This page tracks a search for the strain along [001] under uniaxial stress that brings the uniaxial stress of MgO (rock salt) to 4.0 GPa within 0.4 GPa, with each run done in VASP at the LAK level. The calculations can only be carried out at -1.6, -0.8, +0.8 and +1.6 %, so the answer has to come from among these settings.

A first run at -0.8 % comes out at -2.3 GPa.

Our current value is too low. Physics points the way here: more stretching needs more tensile stress. Following that, we moved to +1.6 % and obtained 3.9 GPa. This meets the tolerance, and the search is finished.